# Search for a given elastic constant C44 among crystals that contain strontium

This entry seeks, among 9 crystals that contain strontium, one with an elastic constant C44 of 91 GPa, within 3 GPa. The elastic constant C44 is calculated for one candidate at a time with SevenNet-0 in SevenNet 0.13.0.

From earlier calculations, the mean nearest-neighbour distance of every candidate is already known:

```
candidate          structure  mean nearest-neighbour distance (Å)
SrHfO3      cubic perovskite                                 2.24
SrCa6Si               P4/mmm                                 3.50
Sr2ScBiO6             P4/mmm                                 2.23
SrCa6Ge               P4/mmm                                 3.53
K2Ba3Sr3                 R3m                                 4.17
BaSr2Hf3O9            P4/mmm                                 2.24
SrCa6Sn               P4/mmm                                 3.59
SrCaTi2O6             P4/mmm                                 2.11
Sr3LaSi8                 R32                                 2.66
```

Among crystals that contain strontium, a larger mean nearest-neighbour distance has mostly gone with a lower elastic constant C44 in earlier results, and the search uses this to choose.

A first calculation, for SrCa6Ge, yields 7 GPa. The value is below the target. A candidate with a smaller mean nearest-neighbour distance, SrCaTi2O6 at 2.11 Å, gives 91 GPa. This crystal matches the target of 91 GPa and is the one that was looked for. The search ends after two runs.